Setting the volume per atom of Si2GeO6 (C2) through the strain along [010] under uniaxial stress

The strain along [010] under uniaxial stress is sought at which the volume per atom of Si2GeO6 (C2) reaches 13.501 Å³, within 0.010 Å³. This is answered by calculations with PBE in Quantum ESPRESSO. No settings other than -1, -0.5, 0, +0.5 and +1 % can be used for the runs.

A first run at +0.5 % gives 13.597 Å³. 0 % is chosen next. The reason is that the current value is too high and stretching a crystal usually gives it more volume. The run at 0 % gives 13.543 Å³.

The target is placed at about −0.39 % by a straight line through the last two runs. The run at −0.5 %, the nearest setting, gives 13.498 Å³. With this, the tolerance is met after three runs. No further runs are made.